The task is to find, among 16 crystals of four elements, one with a formation energy of -1.02 eV/atom ± 0.08 eV/atom. The candidates are calculated one after another with r2SCAN in GPAW 26.7.0. The mean atomic mass of each candidate is known beforehand. The values are:

```
candidate            mean atomic mass (u)
Ba2Sn3PbO9 (P4/mmm)                 65.47
Cd2SnTe2Se (P-3m1)                 112.95
GaCuSeS (Pmm2)                      61.08
K2CaMgF6 (Fm-3m)                    25.66
Ga2InSbAs2 (I-4m2)                  87.64
NbVCN (Pmm2)                        42.47
YSc2Al3N6 (P2/m)                    28.65
HfNiRu2Si4 (Pm)                     68.96
YSc2In3N6 (C2/m)                    50.61
Zn2PHO5 (P-1)                       26.97
TiFeBi2O6 (Amm2)                    61.77
ZrMoCN (R3m)                        53.30
Mg2Cu2SnSb (Pmn2_1)                 69.36
Co5Ni2Si2Ge2 (P3m1)                 55.77
Al2Ga5In3Sb10 (Pm)                  98.23
ZnPbSeS (P3m1)                      95.90
```

Earlier results for crystals of four elements show that those with a higher mean atomic mass mostly have a higher formation energy. This guides the choice of candidates.

The search begins with Al2Ga5In3Sb10, and the result is -0.24 eV/atom. This is too high, so a crystal with a lower mean atomic mass is taken next: Mg2Cu2SnSb, with 69.36 u. It gives -0.27 eV/atom. The result is above the target. The next candidate should have a lower mean atomic mass, and YSc2In3N6 (mean atomic mass 50.61 u) gives -0.99 eV/atom. This crystal is the one sought, and the search ends.